Among 8 crystals of space group Pmn2_1, the search looks for one with a formation energy of −1.1179 eV/atom, within 0.0300 eV/atom. Each candidate is calculated separately with SevenNet-0+D3(BJ) in SevenNet 0.13.0. Earlier calculations provide the volume per atom for the candidates as follows.

```
candidate,volume per atom (Å³)
SnO,17.56
ZrGeO4,11.31
GePbO4,11.93
HgSO4,13.15
Sb4Se3S3,24.82
MgZnSe2,24.30
MgZnTe2,30.53
BiSbS2I2,29.45
```

In crystals of space group Pmn2_1, the formation energy is mostly higher when the volume per atom is larger, as earlier results show. The search uses this trend to pick candidates.

1. The first candidate is GePbO4, with a formation energy of −1.2570 eV/atom.
2. Since the value is below the target, a crystal with a larger volume per atom is chosen next. This is HgSO4, at 13.15 Å³, and it gives −1.1342 eV/atom.

With this value inside the tolerance, the crystal is the one sought, and the workflow finishes after two runs.